This section searches 11 crystals that contain magnesium for a band gap of 2.83 eV within 0.10 eV. Each candidate is calculated in turn with LDA in CP2K. We use crystal structures that were relaxed beforehand with PBEsol.

The mean atomic mass of each candidate is already known and appears in the following table.

```json
[
  {"candidate": "Ca2MgCd3Sb4 (Cm)", "mean atomic mass (u)": 93},
  {"candidate": "MgZnAl4O8 (F-43m)", "mean atomic mass (u)": 23},
  {"candidate": "LaMg2PO2 (I4/mmm)", "mean atomic mass (u)": 42},
  {"candidate": "MgZn7O8 (P3m1)", "mean atomic mass (u)": 38},
  {"candidate": "Mg2SiGeN4 (Pc)", "mean atomic mass (u)": 26},
  {"candidate": "MgCuGeSnO6 (R3)", "mean atomic mass (u)": 38},
  {"candidate": "MgS (P6_3mc)", "mean atomic mass (u)": 28},
  {"candidate": "MgZn2S3 (P3m1)", "mean atomic mass (u)": 42},
  {"candidate": "MgZnCdS3 (P3m1)", "mean atomic mass (u)": 50},
  {"candidate": "Mg3CdO4 (Pm)", "mean atomic mass (u)": 31},
  {"candidate": "MgSnN2 (P3m1)", "mean atomic mass (u)": 43}
]
```

Among crystals that contain magnesium, a higher mean atomic mass mostly goes with a smaller band gap, according to earlier results. The search uses this to pick the next candidate.

We calculate Mg3CdO4 first and obtain 1.57 eV.

To bring the result up, we take a crystal with a lower mean atomic mass, namely MgZnAl4O8 at 23 u. Its result is 4.38 eV.

We continue with MgS, whose mean atomic mass is higher at 28 u, because the last result is too high. This yields 3.04 eV.

After three runs, the search ends without a match. The results so far and the rule that guides the search place the wanted crystal at a mean atomic mass between 28 u and 31 u, yet none of the untried candidates falls in this range. The closest result is that of MgS, at 3.04 eV.